## Which of the crystals of space group F-43m has the wanted Fermi velocity

Among 13 crystals of space group F-43m, find one with a Fermi velocity of 8.860 ×10⁵ m/s to within 0.400 ×10⁵ m/s. Each candidate needs its own PBEsol calculation in GPAW 26.7.0.

The table shows the volume per atom for every candidate, taken from earlier calculations.

```
candidate  volume per atom (Å³)
LiMgIn2                   21.75
MgMn2Co                   13.02
Li2AlPt                   13.63
MnFeCoSn                  12.76
MnNiRhPb                  15.00
VAlRe2                    14.01
CoNi2Ru                   11.46
TaAlCuPt                  14.85
CuAgAuSn                  17.11
Li2AuSn                   16.78
NbFeCoSi                  12.26
GaInAgPt                  17.25
Li2AlAg                   15.24
```

In crystals of space group F-43m, volume per atom and Fermi velocity mostly move together. Those with a larger volume per atom tend to have a higher Fermi velocity. We choose with this in mind.

1. First up is TaAlCuPt, with a result of 4.700 ×10⁵ m/s.
2. A larger volume per atom should bring the value up. So we try GaInAgPt, at 17.25 Å³. The result is 7.709 ×10⁵ m/s.
3. Too low. The next candidate should have a larger volume per atom. We take LiMgIn2 (21.75 Å³), which gives 9.254 ×10⁵ m/s.

That is the crystal we wanted. It took three runs.